The task is to find which of 13 crystals of space group Pmm2 comes to a mean nearest-neighbour distance of 2.8635 Å, allowing 0.0400 Å. The candidates are calculated with PET-OMAD-S in UPET, one at a time. The mean atomic mass of each candidate is already known and is listed in the table below.

| candidate | mean atomic mass (u) |
|---|---|
| Zn2Hg2Te2SeS | 112 |
| ZrTiNb2Si4 | 55 |
| GeSn2C5 | 46 |
| Zn2CdHgP2Br2 | 83 |
| GaIn3SbAs3 | 95 |
| AlGaInAs3 | 73 |
| ZrMoO6 | 35 |
| In2SbAs | 107 |
| AlAg6Sb | 99 |
| PdPtS2 | 91 |
| Al2Ga2SbAs3 | 67 |
| Ga3InAs4 | 78 |
| Ag2AuSn | 133 |

Earlier results for crystals of space group Pmm2 show that those with a higher mean atomic mass mostly also have a larger mean nearest-neighbour distance. This was used to guide the choice of candidates.

For the first candidate, GaIn3SbAs3, the calculated mean nearest-neighbour distance is 2.6092 Å. This is too low, so the next candidate has a higher mean atomic mass: Zn2Hg2Te2SeS, with 112 u. It gives 2.5147 Å. With Zn2Hg2Te2SeS, the value moved away from the target instead of closer, which shows that the mean atomic mass does not decide everything. The search therefore continues. Since the result is below the target, a crystal with a higher mean atomic mass is chosen next. This is Ag2AuSn, whose mean atomic mass is 133 u, and it gives 2.8665 Å. This matches the target of 2.8635 Å within the tolerance, so the search among the crystals ends here.